Which shear strain between [001] and [100] gives In (I4/mmm) a Fermi velocity of 15.688 ×10⁵ m/s, within 0.009 ×10⁵ m/s? Calculations with r2SCAN in the unnamed code will tell us. Before guessing, remember that the setting can only be 0, +1.5, +3 and +4.5 %, because those are the runs we are able to do.

First we try 0 %, which gives 15.731 ×10⁵ m/s. Look at where we started: an end of the range, and the value was already too high. Only one direction is left, so we go to +1.5 %, which gives 15.685 ×10⁵ m/s. And that does it. At +1.5 % the value is 15.685 ×10⁵ m/s, close enough to 15.688 ×10⁵ m/s, and it took two runs. An interpolation between the runs gives about +1.40 % as the setting for exactly 15.688 ×10⁵ m/s.